### Selection of a crystal with a target formation energy from crystals that contain hafnium

The question addressed here is which of 12 crystals that contain hafnium has a formation energy of -3.089 eV/atom, within 0.100 eV/atom. The formation energy is calculated with PBE in VASP, one candidate at a time.

Values of the volume per atom, known from earlier calculations, are tabulated below for all candidates.

| candidate | volume per atom (Å³) |
|---|---|
| HfTiS4 (I-4m2) | 22.1 |
| Hf10CoBi4Sb (I422) | 21.9 |
| KScHf2O6 (P4/mmm) | 13.5 |
| Hf2InFe2 (P4/mbm) | 17.4 |
| HfTi3O8 (Cmmm) | 11.2 |
| HfFe6Ge6 (P6/mmm) | 13.8 |
| Hf4MnSb (P4/mcc) | 21.0 |
| Hf2NbMo2C5 (I4/mmm) | 11.4 |
| Zr2HfTiSi8 (Cm) | 16.1 |
| ZrHfTaNbO8 (Cmm2) | 12.5 |
| HfTaC2 (P-6m2) | 13.9 |
| Hf2Ag (Cmmm) | 20.5 |

Among crystals that contain hafnium, a larger volume per atom has mostly gone with a higher formation energy in earlier results, and the search makes use of this.

The first crystal calculated is ZrHfTaNbO8, with the result -2.974 eV/atom. With the value too high, Hf2NbMo2C5 is chosen next for its smaller volume per atom of 11.4 Å³. Its result is -0.468 eV/atom. For Hf2NbMo2C5, the result deviates further from the target, which the rule of thumb does not predict. Factors other than the volume per atom evidently contribute, and the search continues. As the value exceeds the target, the next candidate is chosen with a smaller volume per atom. This is HfTi3O8 (11.2 Å³), which yields -3.150 eV/atom. The result matches the target of -3.089 eV/atom, so this is the crystal that was looked for.